# Tuning the maximum zone-centre phonon frequency without LO shift of B2SbAs (P3m1) by biaxial strain in the (0001) plane

This search determines the biaxial strain in the (0001) plane that brings the maximum zone-centre phonon frequency without LO shift of B2SbAs (P3m1) to 673.4 cm⁻¹, within 1.0 cm⁻¹. Calculations use PBE and are performed in GPAW. Runs are available only at the following settings: -2.4, -1.6, -0.8 and 0 %.

The first run is made at 0 % and gives 650.6 cm⁻¹.

The first run used a setting at one end of the available range and gave a value below the target. Only settings on one side remain. The next run uses -0.8 % and gives 657.7 cm⁻¹.

Assuming a linear dependence between the last two runs gives -2.57 %. The closest setting available, -2.4 %, yields 673.2 cm⁻¹.

This meets the target within the tolerance, which concludes the search.